## Locating the biaxial strain in the (10-10) plane at which Ga2InAs3 (P3m1) reaches a target density

At which biaxial strain in the (10-10) plane does the density of Ga2InAs3 (P3m1) reach 5.332 g/cm³, within 0.009 g/cm³? This is answered with PET-MAD-S 1.6+D3(BJ) calculations in UPET. The available settings are limited to -0.8, 0, +0.8 and +1.6 %.

The search begins at 0 %, with a result of 5.452 g/cm³. The result so far is too high, and stretching a crystal usually lowers its density. This points to +0.8 %, which gives 5.394 g/cm³. From a straight line through the two latest results, the target is expected near +1.66 %. At +1.6 %, the nearest setting available, the result is 5.337 g/cm³. This meets the target of 5.332 g/cm³ within tolerance, so no further runs are needed.